**Selecting one of the crystals of space group Immm by maximum zone-centre phonon frequency without LO shift**

I looked among 10 crystals of space group Immm for a maximum zone-centre phonon frequency without LO shift of 567 cm⁻¹, within 20 cm⁻¹. The maximum zone-centre phonon frequency without LO shift was calculated for one candidate after another, with PET-OMat-S in UPET. I start from the volumes per atom obtained in earlier calculations, which the table below gives for each candidate.

| candidate | volume per atom (Å³) |
|---|---|
| Ta2NbV2C5 | 10.52 |
| Mn2Fe3 | 11.19 |
| TaNbSi2 | 15.93 |
| HgPb2Te3 | 33.28 |
| Ti3Nb2N5 | 10.20 |
| HfTi2C3 | 11.04 |
| Ni2W3 | 14.11 |
| Ti3Mo2N5 | 9.83 |
| Zr2HfNb2N5 | 11.61 |
| TbIrSi2 | 17.95 |

For crystals of space group Immm, earlier results indicate that a larger volume per atom mostly goes with a smaller value of maximum zone-centre phonon frequency without LO shift, and I chose the candidates with this in mind.

I started with Zr2HfNb2N5, which gives 532 cm⁻¹. Since the result is too low, the next candidate has a smaller volume per atom. I chose Ti3Nb2N5 (10.20 Å³), which gives 561 cm⁻¹. I therefore take this crystal as the answer to the search, after two runs in total.